### Finding the strain along [100] under uniaxial stress that gives Fe6Pd5Pt (P4/mmm) a chosen volume per atom

The goal is the strain along [100] under uniaxial stress at which Fe6Pd5Pt (P4/mmm) has a volume per atom of 13.965 Å³, to within 0.010 Å³. Each run uses MACE-MPA-0 in MACE. Runs are possible only at -2.4, -1.6, -0.8 and 0 %.

We start at 0 % and get 14.041 Å³. The result is too high, and stretching a crystal usually gives it more volume. So −1.6 % is the next setting. It yields 13.940 Å³. The target is crossed somewhere between −1.6 % and 0 %. A run at −0.8 % gives 13.992 Å³. Between −1.6 % and −0.8 % there is no further setting to try. Their results enclose 13.965 Å³ but lie outside the tolerance. −1.6 % comes closest, with 13.940 Å³. Interpolating gives roughly −1.22 %.